# How the biaxial strain in the (001) plane must be set to reach the wanted density in CoRhRu2 (Pmm2)

We seek the biaxial strain in the (001) plane at which CoRhRu2 (Pmm2) has a density of 11.615 g/cm³ (tolerance 0.020 g/cm³). The density is calculated with PBEsol, using VASP 6.6.1. Restrict the search to 0, +1, +2 and +3 %, since these are the only settings at which runs can be carried out.

At +1 % the result is 11.763 g/cm³.

The current result is too high. Given that stretching a crystal usually lowers its density, +2 % is the sensible next choice, and it yields 11.609 g/cm³.

This falls within the tolerance, which ends the search.